In this exercise we ask at which share of Te replaced by Se the Debye temperature of MgGa2Te4 (I-4) reaches 198.4 K, within 3.0 K. We answer the question with PBEsol calculations in the unnamed plane-wave code. Keep in mind that runs are available only at 0, 25, 50, 75 and 100 %, so the answer has to be one of these values.

We begin with a run at 75 %, which gives 215.8 K. That is above the target, but one point is not enough to know in which direction to move. A second run at 50 % gives 205.2 K. If we draw a straight line through the two most recent results, it meets the target near 34 %. We therefore run at 25 %, the closest setting we can use, and get 192.2 K. Since 25 % and 50 % are neighbouring settings and neither of their results comes within the tolerance of the target, there is nothing left to try, even though the target of 198.4 K lies between them. We therefore record 25 %, with 192.2 K, as the closest setting, and note that linear interpolation puts the target at about 37 %.